This search looks for the biaxial strain in the (110) plane at which Hf4Co7Ge6 (Im-3m) has a volume per atom of 13.472 Å³, within 0.040 Å³. Each run uses PBEsol in the unnamed plane-wave code. Runs are available only at -2.4, -1.2, 0, +1.2 and +2.4 %.

The first setting is 0 %. It gives 13.673 Å³.

So far the result is too high. Because stretching a crystal usually gives it more volume, the search moved to -1.2 %. That run gave 13.452 Å³.

This value lies close enough to the target of 13.472 Å³. The search is complete.

The runs, interpolated, reach exactly 13.472 Å³ at about -1.09 %.